The goal is a volume per atom of 30.44 Å³, within 0.10 Å³, among 8 crystals of space group Ama2. Each candidate is calculated in turn, using PBE+U in VASP.

Each candidate's mean atomic mass is known beforehand and given below.

| candidate | mean atomic mass (u) |
|---|---|
| Mn2PbSb3O8 | 57.9 |
| Tl2Fe2Ge2O7 | 59.8 |
| Co2Ag2Ge2O7 | 45.5 |
| KMnAgO2 | 46.8 |
| Fe2SnBi3O8 | 70.4 |
| Mn2BiSb3O8 | 58.0 |
| EuHgSnSe4 | 112.4 |
| Na2Mn2Si2O7 | 24.9 |

For crystals of space group Ama2, earlier results mostly pair a higher mean atomic mass with a larger volume per atom. Candidates are picked with this in mind.

1. We start with Tl2Fe2Ge2O7, which gives 16.34 Å³.
2. Too low. Moving to a higher mean atomic mass, we try EuHgSnSe4 (112.4 u) and get 30.45 Å³.

The search is therefore over: this crystal meets 30.44 Å³.